# Which of the crystals of three elements comes closest to a target Young's modulus

To find a crystal among 13 crystals of three elements with a Young's modulus of 90 GPa (within 10 GPa), I calculated candidates one at a time using PET-MAD-S 1.6 in UPET.

Based on earlier calculations, the candidates have the following mean nearest-neighbour distance:

| candidate | structure | mean nearest-neighbour distance (Å) |
|---|---|---|
| GePbC2 | P3m1 | 2.08 |
| YSc5N6 | Cmmm | 2.22 |
| NbSiC2 | Pm | 1.94 |
| CaHgBr3 | R3c | 2.93 |
| In4Sb3As | P-4m2 | 2.77 |
| PdPtGe | Amm2 | 2.52 |
| ZnSiO3 | R3c | 1.82 |
| Zr3HfO8 | C222 | 2.07 |
| Nb2AsP | P1 | 2.55 |
| Al7Sb5As2 | R3m | 2.58 |
| Si2Ge3Pb5 | Cm | 2.63 |
| LiCdAg2 | P4/mmm | 2.77 |
| ZrMo2N3 | P6_3/mmc | 2.18 |

To pick the next candidate, it helps that earlier results for crystals of three elements show the Young's modulus mostly falling as the mean nearest-neighbour distance rises: a larger mean nearest-neighbour distance tends to mean a lower Young's modulus.

For GePbC2, the first candidate, the calculation gives 213 GPa. Too high. Moving to a larger mean nearest-neighbour distance, the next candidate is PdPtGe at 2.52 Å, giving 82 GPa. This crystal matches 90 GPa within tolerance, which ends the search.